We look for a crystal with a formation energy of -1.87 eV/atom, within 0.10 eV/atom. There are 13 crystals that contain nickel to choose from. Each candidate is calculated on its own, with PBE+U in VASP 6.6.1. Below is the mean atomic mass of each candidate. These values are already known.

\begin{tabular}{lr}
\hline
candidate & mean atomic mass (u) \\
\hline
SrNi2B2O7 (C2) & 28.2 \\
Rb4Mg3NiF12 (Cmmm) & 35.1 \\
Nb2Ni3O8 (C2/c) & 37.7 \\
Rb6Ni2O5 (P4\_2/mnm) & 54.6 \\
Rb3Ni2F7 (I4/mmm) & 42.2 \\
Cs2MnNi3F12 (R-3m) & 40.3 \\
SrNi2Bi2O7 (C2) & 61.2 \\
K2NiGeO4 (Pc) & 34.2 \\
Eu3Ni2Si (Fd-3m) & 100.2 \\
Mn2Ni2Ir2O9 (P-3c1) & 50.4 \\
NiHg3F8 (Cmcm) & 67.7 \\
EuNi2Si (Pnma) & 74.4 \\
Gd2Co15Ni2 (R-3m) & 69.3 \\
\hline
\end{tabular}

Earlier results for crystals that contain nickel show a pattern. Those with a higher mean atomic mass mostly have a higher formation energy. This guides our choice.

1. Candidate 1 is Rb4Mg3NiF12. We get a formation energy of -3.31 eV/atom.
2. This falls short. We try NiHg3F8, with a higher mean atomic mass of 67.7 u. It gives -1.84 eV/atom.

The search ends here, after two runs. This is the crystal we looked for.